The task is to find a crystal with a density of 4.647 g/cm³, within 0.200 g/cm³, among 10 crystals of space group P-3m1 that contain oxygen. The density of each candidate is computed separately with PBEsol in SIESTA 5.4.2.

Each candidate's mean atomic mass, known in advance, is given below.

\begin{tabular}{lr}
\hline
candidate & mean atomic mass (u) \\
\hline
MgHg2O3 & 78.91 \\
MgZn2O3 & 33.84 \\
Lu2Ge2O5 & 63.91 \\
Ba2SrO3 & 68.38 \\
MnCoO2 & 36.47 \\
NaLiTa2O4 & 56.98 \\
In2O3 & 55.53 \\
MgCd2O3 & 49.52 \\
YScTi2O6 & 32.56 \\
Mg2ZnO3 & 27.00 \\
\hline
\end{tabular}

The choice is guided by a trend seen in earlier results for crystals of space group P-3m1 that contain oxygen: a higher mean atomic mass mostly comes with a higher density.

We begin with MnCoO2 and obtain 6.925 g/cm³. The result exceeds the target. We therefore choose Mg2ZnO3, whose mean atomic mass is lower (27.00 u), and obtain 4.689 g/cm³. The search therefore ends with this crystal.